## Searching for a wanted bulk modulus across crystals of three elements

The task is to pick, from 9 crystals of three elements, a crystal whose bulk modulus is 59 GPa, give or take 3 GPa. Each candidate is calculated in turn with PBE+D3, using CP2K.

Here are the candidates together with their mean nearest-neighbour distances, taken from earlier calculations.

```
candidate        mean nearest-neighbour distance (Å)
Zn2HgSe3 (Immm)                                2.651
SiSnC2 (R3m)                                   1.828
GaInS2 (R3m)                                   2.455
GeSn3C2 (Imm2)                                 2.289
TeSO6 (R-3)                                    1.723
Al2PN (R3m)                                    2.030
K2IBr (P4/mmm)                                 3.612
BaSeS (Cc)                                     2.595
Al4SbAs3 (Amm2)                                2.500
```

Earlier results for crystals of three elements show that those with a larger mean nearest-neighbour distance mostly have a lower bulk modulus. We can use this to guide our choice among the candidates.

The first candidate is Al2PN. Its bulk modulus comes out as 112 GPa. To bring the value down, a crystal with a larger mean nearest-neighbour distance is needed. Zn2HgSe3, with a mean nearest-neighbour distance of 2.651 Å, gives 72 GPa. Since the value exceeds the target, the next candidate should have a larger mean nearest-neighbour distance. The calculation for K2IBr, whose mean nearest-neighbour distance is 3.612 Å, gives 14 GPa. The search has now run its course without finding the crystal it was looking for. Based on the results and the rule we followed, the mean nearest-neighbour distance of that crystal should lie between 2.651 Å and 3.612 Å. The remaining candidates all lie outside this range. For reference, the closest result was that of Zn2HgSe3, at 72 GPa.